On the biaxial strain in the (111) plane needed for a given density in NiSi2 (fluorite)

Which biaxial strain in the (111) plane gives NiSi2 (fluorite) a density of 4.70 g/cm³, within 0.01 g/cm³, is determined here by calculations with vdW-DF-C09 in SIESTA. Runs could be performed at -1.5, 0, +1.5 and +3 % and at no other settings.

Starting at 0 %, the value obtained is 4.77 g/cm³. Here the value was too high, and stretching a crystal usually lowers its density. The next setting chosen on that basis was +3 %, giving 4.60 g/cm³.

The last two runs, joined by a straight line, point to about +1.2 %. The closest available setting, +1.5 %, gives 4.69 g/cm³. The result falls within the tolerance, which concluded the search.